The target is a mean nearest-neighbour distance of 2.557 Å (within 0.001 Å) for MgSe (zinc blende). Calculations with LDA in Quantum ESPRESSO 7.5 locate the required share of Mg replaced by Cd. The accessible settings are limited to 0, 25, 50 and 75 %.

Initially, at 25 %, the value is 2.550 Å. The value falls short of the target. Since a single run gives no direction, we try 75 % next, obtaining 2.567 Å. Next comes 50 %, the setting closest to the linear estimate of about 46 %. It gives 2.558 Å. After three runs, 50 % is found to give 2.558 Å, which meets the target of 2.557 Å.